This search looks for the biaxial strain in the (001) plane that gives TiSiO4 (Cmmm) a maximum zone-centre phonon frequency without LO shift of 843.3 cm⁻¹, allowing 2.0 cm⁻¹. All runs are done in VASP 6.6.1 with PBE. Runs are possible only at the following settings: -0.8, 0, +0.8 and +1.6 %.

Run 1 is made at 0 %. Result: 826.5 cm⁻¹. This is below the target. One run does not show which direction raises the value, so a second run is made at +0.8 %. It gives 811.9 cm⁻¹. The last two runs define a straight line that meets the target at about -0.92 %. At -0.8 %, the nearest setting available, the result is 841.9 cm⁻¹. That lies within the tolerance, so no further run is needed. Total: three runs.